# Finding the biaxial strain in the (100) plane that gives Mg2AlCuSe4 (I-42m) a chosen mean nearest-neighbour distance

At which biaxial strain in the (100) plane does the mean nearest-neighbour distance of Mg2AlCuSe4 (I-42m) reach 2.4651 Å, within 0.0010 Å? Calculations with r2SCAN in the unnamed plane-wave code answer the question. Calculations are available only at -3, -1.5, 0, +1.5 and +3 %.

The first run, at 0 %, gives 2.4503 Å. The value found up to this point is too low. Stretching a crystal usually moves its atoms apart, so the search moves to +3 %, where the result is 2.4650 Å. With 2.4650 Å at +3 %, the target is met. The search needed two runs.